Which of 13 crystals of space group P3m1 that contain chlorine attains an effective hole mass of 0.58 mₑ, within a tolerance of 0.04 mₑ? Candidates are calculated in turn, at the PBE+D3(BJ) level in VASP. Earlier calculations give the minimum direct gap of each candidate, as listed in the table below.

| candidate | minimum direct gap (eV) |
|---|---|
| CuSbPCl | 0.81 |
| Ag4I3Cl | 1.10 |
| CaClF | 5.00 |
| Cd2BrCl3 | 2.86 |
| Zn2BrCl3 | 3.21 |
| Sc2Te2ICl | 1.35 |
| Ca2BrCl3 | 5.28 |
| Mg2BrCl3 | 4.61 |
| Sb2Te2ICl | 0.61 |
| Li4I3Cl | 4.39 |
| ZnPbNCl | 1.79 |
| CuBiAsCl | 0.72 |
| TiAsCl | 0.87 |

In earlier results for crystals of space group P3m1 that contain chlorine, the minimum direct gaps and effective hole masses have mostly risen together, a larger minimum direct gap usually meaning a larger effective hole mass. The selection follows this pattern.

First in line is CuBiAsCl, with a calculated effective hole mass of 0.81 mₑ. The value lies above the target, and Sb2Te2ICl, whose minimum direct gap of 0.61 eV is smaller, is tried next. The result is 0.59 mₑ. As the value lies within the tolerance of the target, this crystal is the one sought, found after two runs.